**Dependence of the in-plane stress of GaAlP2 (P3m1) on the biaxial strain in the (0001) plane**

The question here is which biaxial strain in the (0001) plane gives GaAlP2 (P3m1) an in-plane stress of -4.02 GPa, within 0.40 GPa. It is answered by a series of PBE calculations in Quantum ESPRESSO. Calculations are available only at the settings -2, -1, +1 and +2 %.

The first run, at +1 %, gives 1.71 GPa.
The value so far is too high. Since more stretching needs more tensile stress, the next run used -1 %, which gave -1.93 GPa.
A straight line fitted to the previous two runs crosses the target at about -2.1 %. The next calculation uses the closest available setting, -2 %, and yields -4.00 GPa.
Since this value is within the tolerance of the target value, no further runs are needed.